### Setting share of P replaced by As to reach a chosen lattice parameter b in Al3In2P5 (Imm2)

The lattice parameter b of Al3In2P5 (Imm2) is to be brought to 20.6259 Å, within 0.0400 Å, by adjusting the share of P replaced by As. All runs use PBEsol in the unnamed plane-wave code. The admissible settings are limited to 0, 40, 60, 80 and 100 %.

The run at 40 % returns 20.2160 Å. A second run is needed to find the direction, the first value being too low. It is made at 80 % and gives 20.5251 Å. On a linear estimate from the last two runs, about 93 % is required. The run at 100 %, closest to this, gives 20.6483 Å. This lies within the tolerance, and the search ends here.

Table of all runs, listed in the order of execution:

```
share replaced (%)    b (Å)
40                  20.2160
80                  20.5251
100                 20.6483
```